At what share of P replaced by Sb does the volume per atom of BP (wurtzite) come to 17.84 Å³? A result within 0.30 Å³ is accepted, and each run is made with PET-OMat-S+D3(BJ) in UPET 0.3.1. The settings at which a calculation may be performed are restricted to 0, 16.7, 66.7, 83.3 and 100 %.

The search is begun at 83.3 %, where 16.58 Å³ is found.

This is too low, and from a single run the direction of the next step cannot be known. A second run is therefore made at 100 %, giving 17.81 Å³. The required value, 17.84 Å³, is reproduced within the tolerance, and the search is concluded.